Target: a surface energy of 0.592 J/m² for Ga (Cmce), tolerance 0.010 J/m². Variable: thickness of a film with (010) faces. Calculations: PBE in SIESTA. Runs are available only at the following settings: 3.9, 7.8, 11.7 and 15.6 Å.

Starting at 15.6 Å, the calculation gives 0.862 J/m².

The extreme setting used first gave a value above the target, so the search continues on one side only, with 7.8 Å. The result is 0.758 J/m².

Continuing in the same direction, the run at 3.9 Å gives 0.598 J/m².

This is within tolerance of the target, and the search ends.